Which of 12 crystals that contain tin has a band gap of 2.66 eV, within 0.10 eV? We calculate the band gap for one candidate at a time with r2SCAN in the unnamed code.

The following table gives the known volume per atom of the candidates. All values are from earlier calculations.

```
candidate,structure,volume per atom (Å³)
SnPb3O6,R-3,14.408
ZnSnP2,P-4m2,22.575
GeSnO2,P4mm,15.933
Mg3ZrSn2O9,P-3m1,13.371
Mg3ZnSiSnO8,R3m,10.445
Ti2SiSnO8,I-4m2,10.791
PtSn3P2,P1,22.947
CoNiSn2,Pmma,17.124
SiGeSn2O8,Cmmm,10.248
Hg2SnPbS4,Cmmm,23.025
MoSn2,I4/mmm,19.450
SiGeSnPb5,P222,35.477
```

For crystals that contain tin, earlier results link the two properties. Those with a larger volume per atom mostly have a smaller band gap. The next candidate is chosen on this basis.

The search begins with Mg3ZnSiSnO8, which gives 3.02 eV. This is too high. So a crystal with a larger volume per atom is next: Mg3ZrSn2O9, with 13.371 Å³. It gives 2.10 eV. By a straight line through the last two points, the target lies at a volume per atom near 11.590 Å³. We pick Ti2SiSnO8, with 10.791 Å³. It gives 2.69 eV. This is the crystal the search looked for.